For Mg2TeSe (I-42d), the task is to find the biaxial strain in the (001) plane at which the minimum direct gap comes to 2.582 eV, give or take 0.010 eV. The runs were done with vdW-DF-cx in SIESTA. One thing to be aware of is that the setting cannot be varied freely. Runs are possible at -2.4, -1.2, 0, +1.2 and +2.4 % and at no other values.

At 0 %, the starting point, the result is 2.510 eV. Too low so far. To see which way the value moves, a second run was made at +1.2 %, with the result 2.431 eV.

Drawing a straight line through the last two results puts the target at roughly -1.1 %. The closest setting I could use is -1.2 %, and it gives 2.587 eV. Since this is within the tolerance, the search is finished, with three runs in total.